# Pressure as a handle on the mean nearest-neighbour distance of Ni2Cu3AgSn2 (R3m)

We look for the pressure that gives Ni2Cu3AgSn2 (R3m) a mean nearest-neighbour distance of 2.58 Å, within 0.01 Å, using PBE calculations in VASP 6.6.1. Keep in mind that calculations are possible at 0, 2.5, 5 and 10 GPa only.

The search begins at 0 GPa, which gives 2.61 Å. So far the result is too high, and it is known that pressure usually brings the atoms closer together. The search therefore continues with 2.5 GPa and obtains 2.60 Å. Since the last step did not go far enough, we continue to 5 GPa and get 2.58 Å. Since this is within the tolerance, no further runs are needed. In total the search took three runs.